# Tuning the density of ZrRu3N4 (Cmmm) by pressure

The question addressed is which pressure brings the density of ZrRu3N4 (Cmmm) to 9.654 g/cm³, within 0.020 g/cm³. Answers are obtained from PBEsol calculations carried out in VASP 6.6.1. Within this study, a crystal can be evaluated at 0, 3, 6 and 12 GPa only.

At 3 GPa, the initial calculation yields 9.416 g/cm³. So far the value is too low. It is known that pressure raises the density. The search therefore moves to 12 GPa, and the result is 9.657 g/cm³.

This agrees with the target of 9.654 g/cm³ within the tolerance, and the search ends after two runs. Exactly 9.654 g/cm³ would, by interpolation between the runs, correspond to a setting of about 11.89 GPa.